The search concerns 13 crystals of space group C2 that contain oxygen. The aim is to find one with a transverse speed of sound of 2.4 km/s ± 0.1 km/s, calculating the candidates one at a time with MACE-MPA-0+D3(BJ) in MACE 0.3.16. The volume per atom of each candidate is known from earlier calculations and is listed below.

<table>
<tr><th>candidate</th><th>volume per atom (Å³)</th></tr>
<tr><td>La4SeSO12</td><td>13.999</td></tr>
<tr><td>ZnCdP2O7</td><td>11.672</td></tr>
<tr><td>MgHfIn6O12</td><td>15.102</td></tr>
<tr><td>Si4GeSnO12</td><td>13.542</td></tr>
<tr><td>MgZn3Hg2O6</td><td>13.815</td></tr>
<tr><td>SnSiO4</td><td>17.879</td></tr>
<tr><td>Zr3Hf3Ge2O16</td><td>11.013</td></tr>
<tr><td>MgSc3HfIn3O12</td><td>14.530</td></tr>
<tr><td>Si2GePbO8</td><td>14.941</td></tr>
<tr><td>Al3As2PO12</td><td>13.621</td></tr>
<tr><td>SiSn2PbO8</td><td>13.844</td></tr>
<tr><td>K2BiSbO4</td><td>18.590</td></tr>
<tr><td>SiGeSn2O8</td><td>16.178</td></tr>
</table>

In earlier results for crystals of space group C2 that contain oxygen, the volume per atom and the transverse speed of sound mostly move in opposite directions: a larger volume per atom comes with a lower transverse speed of sound. The search uses this.

The calculation for SnSiO4, the first candidate, yields 2.2 km/s.

The value lies below the target. Next comes SiGeSn2O8, which has a smaller volume per atom, namely 16.178 Å³, and gives 1.9 km/s.

Contrary to the expected tendency, SiGeSn2O8 lies further from the target than before. The volume per atom alone does not decide the outcome, and the search goes on. A value below the target calls for a smaller volume per atom. The choice is La4SeSO12, whose volume per atom is 13.999 Å³, and its result is 2.7 km/s.

A straight line through the two most recent points reaches the target at a volume per atom of roughly 14.816 Å³. The nearest candidate left is Si2GePbO8, at 14.941 Å³, and its result is 2.0 km/s.

The last two results, taken on a straight line, point to a volume per atom near 14.403 Å³. The next candidate is therefore MgSc3HfIn3O12, at 14.530 Å³, which gives 2.3 km/s.

This crystal fulfils the condition. The search ends after five runs.